At which share of Ge replaced by Si does the Young's modulus of LiFe3Co3Ge4 (R3m) come to 191.17 GPa, within 1.00 GPa? Calculations with PET-OMat-S in UPET 0.3.1 are used to answer this. Runs are possible at 25, 50, 75 and 100 % only, so the answer has to be one of these settings.

At 50 %, the first run yields 195.34 GPa. This is too high, and one run does not show which way to go, so a second run is made at 75 %. It gives 204.01 GPa.

Moving the wrong way, the value drifted from the target, so the search turns to 25 %, which gives 191.52 GPa. This is within the tolerance, and the search ends after three runs.